### Locating the isotropic strain that yields the required band gap in SrTe (rock salt)

To find the isotropic strain giving SrTe (rock salt) a band gap of 1.53 eV (tolerance 0.01 eV), a series of PBEsol calculations was carried out in the unnamed plane-wave code. Runs can be carried out at -0.5, 0, +2 and +2.5 %, and nowhere in between.

Starting at +2.5 %, the result is 1.76 eV.

With the first result too high at an end of the range, only one side of the settings was left to try. Setting 0 % came next and yielded 1.57 eV.

The last two runs, joined by a straight line, reach the target at approximately -0.53 %. The next run is therefore at -0.5 %, which gives 1.53 eV.

As this is within the tolerance around the target, the search ends.